### Finding the strain along [1-100] under uniaxial stress that gives TiB2 (P6/mmm) a chosen uniaxial stress

We want to find the strain along [1-100] under uniaxial stress at which TiB2 (P6/mmm) has a uniaxial stress of 15.9 GPa, to within 2.0 GPa. The calculations are done with r2SCAN in the unnamed code. The runs can only be carried out at the following settings: -2.4, -1.2, +1.2 and +2.4 %.

We start at -1.2 % and obtain -8.1 GPa.

Known from physics: more stretching needs more tensile stress. With the current value too low, the search moves to +2.4 % and obtains 14.8 GPa.

With this, the target of 15.9 GPa is met within the tolerance, and the search stops.